The biaxial strain in the (001) plane is varied until the volume per atom of CaTiO3 (Pnma), calculated with PBEsol in Quantum ESPRESSO 7.5, lies within 0.020 Å³ of 11.304 Å³. Calculations are available only at -1, 0, +1 and +2 %.

Starting at +1 %, the value is 11.162 Å³. +2 % comes next and gives 11.296 Å³. It was chosen because the value so far is too low and stretching a crystal usually gives it more volume. That is close enough to 11.304 Å³. The search needed two runs in all.